### Biaxial strain in the (0001) plane and the mean nearest-neighbour distance of ScBO3 (R-3c)

The task is to find the biaxial strain in the (0001) plane that brings the mean nearest-neighbour distance of ScBO3 (R-3c) to 1.551 Å. A deviation of up to 0.001 Å is accepted. We use MACE-MPA-0 in MACE. The calculations can be done at 0, +1.2, +2.4 and +3.6 % only.

First, a run at 0 %. It gives 1.539 Å. The value so far is too low. It is known that stretching a crystal usually moves its atoms apart. The next run therefore used +1.2 % and gave 1.545 Å. The last two runs suggest, on a straight line, about +2.4 %. So the next run is at +2.4 %, the nearest setting. It gives 1.551 Å. The result lies within the tolerance. No further runs are needed.